PET-OMat-S calculations in UPET 0.3.1 are run on 10 crystals that contain scandium, one at a time, until one shows a shear modulus of 66 GPa within 4 GPa.

The mean nearest-neighbour distance of every candidate is known from earlier calculations and listed below.

```
candidate,mean nearest-neighbour distance (Å)
ScAlB2N4 (Pm),1.605
ScZn2 (I4_1/amd),2.754
Lu3Sc5Se (P-62m),3.035
ScNbNi2 (Pm),2.625
ScCu (CsCl type),2.815
Sc2AlN3 (P-3m1),2.173
Sc3AlInN5 (C2/m),2.176
Y2Sc2InN5 (C2/m),2.306
ScZrPt4 (F-43m),2.806
ScAlBi2 (R3m),2.821
```

Earlier calculations on crystals that contain scandium show mean nearest-neighbour distances and shear moduli mostly moving in opposite directions: a larger mean nearest-neighbour distance tends to come with a lower shear modulus. The search relies on this.

1. Sc2AlN3 is calculated first and gives 136 GPa.
2. Since the value exceeds the target, we pick ScAlBi2, with a larger mean nearest-neighbour distance of 2.821 Å. Its result is 6 GPa.
3. A linear estimate from the last two results places the target near a mean nearest-neighbour distance of 2.522 Å. The closest candidate left is ScNbNi2, at 2.625 Å, which yields 37 GPa.
4. A straight line through the two latest results reaches the target at a mean nearest-neighbour distance near 2.442 Å. Y2Sc2InN5 has the closest mean nearest-neighbour distance of the remaining crystals, 2.306 Å, and yields 106 GPa.

The search ends without a match. Based on the results so far and the rule guiding the search, the wanted crystal should have a mean nearest-neighbour distance between 2.306 Å and 2.625 Å, but none of the untried candidates falls in that range. The closest result was that of ScNbNi2, at 37 GPa.